Candidates are 9 crystals of space group P4/mmm. Want heat capacity at 300 K at 23.02 J/(K·mol of atoms), within 0.07 J/(K·mol of atoms). PET-OMAD-S in UPET 0.3.1, one at a time. Earlier calculations give the mean nearest-neighbour distance of each candidate. They are listed below.

```
candidate  mean nearest-neighbour distance (Å)
Al2NiOs                                   2.54
Ba2TeSe                                   3.38
NiCu                                      2.46
Sc2BiSb                                   2.93
Na4SeS                                    2.86
SrCaTe2                                   3.23
CaCdF4                                    2.34
Ta3Nb                                     2.84
AlAg                                      2.80
```

Among crystals of space group P4/mmm, earlier results link a larger mean nearest-neighbour distance to a higher heat capacity at 300 K in most cases. The choice follows this. Began with Na4SeS, which gives 24.62 J/(K·mol of atoms). Too high. Next comes NiCu, whose mean nearest-neighbour distance is smaller at 2.46 Å. Its result is 23.75 J/(K·mol of atoms). Over target, so smaller mean nearest-neighbour distance next. Candidate CaCdF4, mean nearest-neighbour distance 2.34 Å. Result: 23.00 J/(K·mol of atoms). So this crystal meets the target of 23.02 J/(K·mol of atoms). Search finished after three runs.